The mean nearest-neighbour distance of SnS2 (I-42d) should come to 2.3556 Å, within 0.0010 Å. I search over the thickness of a film with (110) faces, with PET-MAD-S 1.6 in UPET. Runs are possible at 7.8, 9.7, 11.7 and 13.6 Å only.

I start at 7.8 Å. It gives 2.3425 Å. I started at one end of the available settings and the value was too low. Every remaining setting lies on one side. With 11.7 Å the value is 2.3638 Å. Bracketed by 7.8 Å and 11.7 Å. I try 9.7 Å, which lies between, and get 2.3556 Å. This result is within the tolerance, so no further runs are needed.

For reference, I list the runs above in chronological order.

| thickness (Å) | mean nearest-neighbour distance (Å) |
|---|---|
| 7.8 | 2.3425 |
| 11.7 | 2.3638 |
| 9.7 | 2.3556 |